Which of 13 crystals that contain selenium has a reflectance at 589 nm of 19 %, within 1 %? We calculate the reflectance at 589 nm one candidate at a time with r2SCAN in VASP. The band gap of each candidate is known from earlier calculations and is listed in the following table.

| candidate | structure | band gap (eV) |
|---|---|---|
| AlGaAg2Se4 | I-4 | 1.278 |
| AlCuSe2 | P6_3/mmc | 1.302 |
| CuAgHgSiSe4 | I-4 | 0.164 |
| AlAgSe2 | I-42d | 1.777 |
| Sn3Te2Se | I4/mmm | 0.000 |
| Cu2HgSnSe4 | I-42m | 0.000 |
| Cu2ZnSnSe4 | I-42m | 0.000 |
| TiPbSe3 | cubic perovskite | 0.000 |
| ZnCdW2Se8 | P2 | 0.000 |
| Al3GaTe2Se2S2 | P1 | 2.204 |
| ZnCu2SiSe4 | I-42m | 0.806 |
| Mg4SeO3 | Pm-3m | 4.061 |
| Al2TeSeS | Cc | 3.027 |

The choice of candidates was guided by earlier results for crystals that contain selenium, in which a larger band gap mostly came with a lower reflectance at 589 nm.

Starting with AlGaAg2Se4, the calculated reflectance at 589 nm is 24 %. This is too high, so a crystal with a larger band gap comes next: AlCuSe2, whose band gap is 1.302 eV. It gives 26 %. The result for AlCuSe2 moved away from the target, against the rule of thumb, so the band gap is not all that counts. The search continues. With the result too high, the search moves to AlAgSe2, whose band gap of 1.777 eV is larger, and obtains 22 %. A linear estimate from the last two results places the target near a band gap of 2.133 eV, so we take Al3GaTe2Se2S2, the closest remaining candidate at 2.204 eV, which yields 21 %. From the last two results, a linear estimate suggests a band gap of about 3.058 eV. Among the remaining crystals, Al2TeSeS (3.027 eV) lies nearest and gives 19 %. This crystal therefore meets the target of 19 %, which completes the search after five runs.